From a set of 12 sheets that contain iodine, a crystal with an energy above the bulk of 0.262 J/m², allowing a deviation of 0.006 J/m², is to be found. Each candidate is calculated individually in SevenNet at the SevenNet-0+D3(BJ) level. Earlier calculations provide the mean nearest-neighbour distance for each candidate. These values are collected below.

```
candidate          form  mean nearest-neighbour distance (Å)
LaYI2O2        2 layers                                 2.65
CdI2       single layer                                 3.01
Zn2PI          2 layers                                 2.42
LaBiI2O2       2 layers                                 2.72
SbI3       single layer                                 3.04
LaYGeI2    single layer                                 3.05
SbAsI6     single layer                                 2.91
HfIN           2 layers                                 2.44
SrIF       single layer                                 2.82
ZnI2           3 layers                                 2.63
CdI2O6         2 layers                                 1.91
BiI3           2 layers                                 3.09
```

Earlier results for sheets that contain iodine show that those with a larger mean nearest-neighbour distance mostly have a lower energy above the bulk. This is used to guide the choice of candidates. The first candidate is LaBiI2O2, for which an energy above the bulk of 0.327 J/m² is obtained. This result is above the target, so a crystal with a larger mean nearest-neighbour distance is taken next: SrIF, whose mean nearest-neighbour distance is 2.82 Å. It gives 0.263 J/m². This is within the tolerance around the target of 0.262 J/m², so this crystal is the one sought. The search is ended after two runs.